We seek the strain along [110] under uniaxial stress at which GdZn2 (cubic Laves) has a density of 8.581 g/cm³. A deviation of 0.006 g/cm³ is accepted. The density is calculated with PBEsol, using VASP. Runs are possible at -1, 0, +1 and +2 %, and at no other setting.

A first calculation at 0 % yields 8.626 g/cm³.

So far the result is too high. It is known that stretching a crystal usually lowers its density. The search therefore moves to +1 %. The value there is 8.584 g/cm³. The target of 8.581 g/cm³ is thus met. The search required two runs.